At which biaxial strain in the (0001) plane does the maximum zone-centre phonon frequency without LO shift of InSb (wurtzite) reach 170.45 cm⁻¹, within 0.80 cm⁻¹? We answer this with r2SCAN calculations in GPAW. The settings you can choose from are -2, -1, 0, +1 and +2 %, and nothing in between can be run.

At 0 %, the first calculation gives 174.61 cm⁻¹.

We are above the target. To find out which direction helps, we run at -1 % as well, which gives 179.00 cm⁻¹.

Drawing a straight line through the last two results, we expect the target at about +0.9 %. We run at the closest available setting, +1 %, and get 170.01 cm⁻¹.

That is close enough to the target of 170.45 cm⁻¹, and we stop after three runs.